## Matching a wanted band gap within crystals that contain zirconium

The task is to find, among 14 crystals that contain zirconium, a crystal with a band gap of 1.214 eV to within 0.200 eV. Each candidate is calculated in turn with LDA in Quantum ESPRESSO.

For each candidate, the mean nearest-neighbour distance has already been calculated, and these values are collected in the following table.

| candidate | structure | mean nearest-neighbour distance (Å) |
|---|---|---|
| BaZr2PbO6 | P4/mmm | 2.2321 |
| Zr3TiO8 | Pmm2 | 1.9950 |
| Zr2SiGeO8 | I-4m2 | 1.7505 |
| ZrSe | NiAs type | 2.7056 |
| KLaZr2O6 | I-42m | 2.1734 |
| CaZrAl2O6 | P4/mmm | 1.9498 |
| ZrVSi2 | Pmmm | 2.6239 |
| ZrCo6Ge6 | P6/mmm | 2.4045 |
| ZrCoSb | half-Heusler | 2.5879 |
| BaZrS3 | cubic perovskite | 2.6739 |
| ZrTeSe | P3m1 | 2.7221 |
| ZrMoN2 | P4/mmm | 2.1946 |
| ZrHfV2W2 | Pmma | 2.7324 |
| CaZrO3 | P3m1 | 2.1203 |

The choice of candidates was guided by earlier results for crystals that contain zirconium, in which a larger mean nearest-neighbour distance mostly came with a smaller band gap. The first candidate is BaZrS3, whose band gap comes out as 0.282 eV. To raise the result, we choose a crystal with a smaller mean nearest-neighbour distance, ZrCoSb at 2.5879 Å, which gives 1.094 eV. This crystal therefore meets the target of 1.214 eV, which completes the search after two runs.